### A target bulk modulus among crystals of space group Cm

The search covers 11 crystals of space group Cm. For each candidate, UPET calculates the bulk modulus with PET-OMat-S+D3(BJ). The target is 31.2 GPa, with a tolerance of 1.0 GPa. The following table lists the mean nearest-neighbour distance of each candidate. These values come from earlier calculations.

<table>
<tr><th>candidate</th><th>mean nearest-neighbour distance (Å)</th></tr>
<tr><td>Na4SeS5</td><td>2.46</td></tr>
<tr><td>BiSb5Te6Se3</td><td>2.98</td></tr>
<tr><td>Ga2In2Se3S</td><td>2.53</td></tr>
<tr><td>In4Se3S</td><td>2.62</td></tr>
<tr><td>WMoTe2S2</td><td>2.50</td></tr>
<tr><td>Sn3Se4S2</td><td>2.66</td></tr>
<tr><td>Cs6ZnSnTe6</td><td>3.13</td></tr>
<tr><td>Bi6Te3SeS5</td><td>2.85</td></tr>
<tr><td>Zn4Te3S</td><td>2.49</td></tr>
<tr><td>YSc2GaN4</td><td>2.17</td></tr>
<tr><td>Mg5PbTe2Se4</td><td>2.62</td></tr>
</table>

Among crystals of space group Cm, a larger mean nearest-neighbour distance mostly goes with a lower bulk modulus. The search uses this to choose the next candidate. The search starts with Mg5PbTe2Se4. The result is 35.0 GPa. The target is lower than this result. The next choice is Sn3Se4S2, whose mean nearest-neighbour distance is larger, at 2.66 Å. It gives 34.9 GPa. The value is too high. Bi6Te3SeS5 is calculated next, because its mean nearest-neighbour distance of 2.85 Å is larger. The result is 31.0 GPa. This crystal meets the tolerance. The search among candidates is complete.